Target volume per atom among crystals that contain tantalum

A volume per atom of 16.012 Å³, within 0.200 Å³, is looked for among 11 crystals that contain tantalum. Candidates are calculated singly with PBEsol in the unnamed plane-wave code. The candidates are listed with their known mean atomic mass.

| candidate | mean atomic mass (u) |
|---|---|
| TaSn2SbO6 (Pmm2) | 64 |
| LaMg2TaO6 (P4/mmm) | 46 |
| ZrTa2SiC4 (P3m1) | 66 |
| HfTa3Se7O (Pmm2) | 108 |
| Ta2NbWO8 (Imm2) | 64 |
| La2TaSbO8 (Cm) | 59 |
| Ba2LaTaO6 (P4/mmm) | 69 |
| TaNbPd2 (Pccm) | 122 |
| ZrTaSi2 (P2_1/m) | 82 |
| TaZn2N3 (Cmc2_1) | 59 |
| TiTaSi2Ge2 (C2) | 72 |

Earlier results for crystals that contain tantalum show that those with a higher mean atomic mass mostly have a larger volume per atom. This was used to guide the choice of candidates. The search is started with TiTaSi2Ge2. Its volume per atom is found to be 14.837 Å³. The value lies below the target, and a candidate with a higher mean atomic mass is taken: ZrTaSi2 (82 u), which gives 16.035 Å³. This crystal is therefore the one that was sought, and the search ends after two runs.